Target: density of states near the Fermi level of 1.793 states/eV per atom for Sc (hcp), within 0.007 states/eV per atom. Setting to vary: pressure. Calculations with r2SCAN in the unnamed code. Settings are limited to 0, 1.5, 3 and 4.5 GPa. Other values cannot be run.

At 1.5 GPa the value is 1.873 states/eV per atom. Over the target. A second setting is needed, 3 GPa. Result is 1.829 states/eV per atom. A line through the last two points hits the target near 4.2 GPa. Closest option is 4.5 GPa. Got 1.788 states/eV per atom. Close enough to 1.793 states/eV per atom. Search done after three runs.

Run list, oldest first:

\begin{tabular}{lr}
\hline
pressure (GPa) & DOS within 0.2 eV of the Fermi level (states/eV per atom) \\
\hline
1.5 & 1.873 \\
3 & 1.829 \\
4.5 & 1.788 \\
\hline
\end{tabular}